For AlWMo2 (Ama2), we search for the strain along [001] under uniaxial stress that brings the density to 10.79 g/cm³. A result within 0.01 g/cm³ counts as a match. The method is MACE-MPA-0, and the program is MACE. The runs are limited to -2.4, -1.2, 0, +1.2 and +2.4 %.

We begin with a run at 0 %. It gives 10.88 g/cm³.
It is known that stretching a crystal usually lowers its density. The current value is too high, so the next setting was +2.4 %. This run gave 10.79 g/cm³.
This result is within the tolerance. The search took two runs in total.